For GaP (wurtzite), the task is to locate the share of Ga replaced by In that gives a density of 4.032 g/cm³, with a tolerance of 0.030 g/cm³. The runs are done with PBE in VASP. The calculations can only be run at the following settings: 0, 33.3, 66.7, 83.3 and 100 %.

The search begins at 66.7 %, where the value is 4.448 g/cm³.
The result is too high, but from one point we cannot yet see the direction. A second run at 100 % gives 4.580 g/cm³.
We moved away from the target, so we turn round and try 33.3 %, on the other side, which gives 4.263 g/cm³.
We continue in the same direction to 0 %, since the last step did not go far enough, and obtain 4.013 g/cm³.
The result therefore meets the target of 4.032 g/cm³ within the tolerance, and we end the search.
By interpolation between the runs, exactly 4.032 g/cm³ corresponds to about 2.5 %.